Candidates are drawn from 11 crystals of two elements, and for each in turn the minimum direct gap is calculated with HSE06+SOC in the unnamed code. The aim is a value of 1.236 eV, within 0.200 eV. The calculations start from structures relaxed beforehand with PBE. For all candidates the mean atomic mass is available in advance:

<table>
<tr><th>candidate</th><th>structure</th><th>mean atomic mass (u)</th></tr>
<tr><td>Si3Ge</td><td>P-4m2</td><td>39.22</td></tr>
<tr><td>GeSe</td><td>R3m</td><td>75.80</td></tr>
<tr><td>Si3Sn</td><td>P-4m2</td><td>50.74</td></tr>
<tr><td>GeTe</td><td>R3m</td><td>100.11</td></tr>
<tr><td>YbTe</td><td>rock salt</td><td>150.32</td></tr>
<tr><td>CdF2</td><td>fluorite</td><td>50.14</td></tr>
<tr><td>ZnTe</td><td>zinc blende</td><td>96.49</td></tr>
<tr><td>TiGe</td><td>zinc blende</td><td>60.25</td></tr>
<tr><td>YbS</td><td>rock salt</td><td>102.56</td></tr>
<tr><td>ZnF2</td><td>fluorite</td><td>34.46</td></tr>
<tr><td>SiGe</td><td>zinc blende</td><td>50.36</td></tr>
</table>

For crystals of two elements, earlier calculations indicate that the minimum direct gap is mostly smaller where the mean atomic mass is higher. The selection of candidates follows this trend. Starting with GeSe, one obtains 0.715 eV. The value lies below the target, so TiGe, whose mean atomic mass of 60.25 u is lower, is calculated next, giving 0.679 eV. Contrary to the rule of thumb, TiGe lies further from the target, which shows that the mean atomic mass is not all that counts. With the result below the target, Si3Sn follows, having a mean atomic mass of 50.74 u, which is lower. Its result is 0.977 eV. Linear estimation from the last two results points to a mean atomic mass near 42.47 u. Si3Ge, whose mean atomic mass is 39.22 u, is the closest left, and it gives 1.220 eV. With the target of 1.236 eV met within the tolerance, the search ends here, after four runs, with this crystal.